Biaxial strain in the (001) plane needed for a chosen in-plane stress in Ni2Pt2Si3Ge (Pm)

At which biaxial strain in the (001) plane does the in-plane stress of Ni2Pt2Si3Ge (Pm) reach −1.4 GPa, within 0.2 GPa? Calculations with SevenNet-0 in SevenNet are used to find out. The available settings are limited to -1.6, -0.8, +0.8 and +1.6 %.

First up is +1.6 %, giving 2.5 GPa. So far the result is too high, and more stretching needs more tensile stress. That points to +0.8 %, and the run there gives 1.2 GPa. Using a straight line through the two latest runs, the estimate is about −0.80 %. The nearest setting available is −0.8 %. Result: −1.3 GPa. This is close enough to −1.4 GPa, and the search ends.